Which value of the pressure brings Ni3B (Pnma) to the wanted volume per atom

The question was what pressure brings the volume per atom of Ni3B (Pnma) to 9.217 Å³, give or take 0.020 Å³. I searched for the answer with optB88-vdW in SIESTA 5.4.2. I can't choose the setting freely. The runs can be done at 0, 3, 6 and 12 GPa and at no other values.

Starting at 0 GPa, I got a value of 9.466 Å³. The value so far was too high. Since pressure lowers the volume per atom, I knew which side to go to, and the next run at 3 GPa gave 9.338 Å³. Following a straight line through the last two results, I expected the target near 5.8 GPa. So I tried 6 GPa, the nearest setting, and got 9.228 Å³. This meets the target of 9.217 Å³ within the tolerance, and I ended the search after three runs.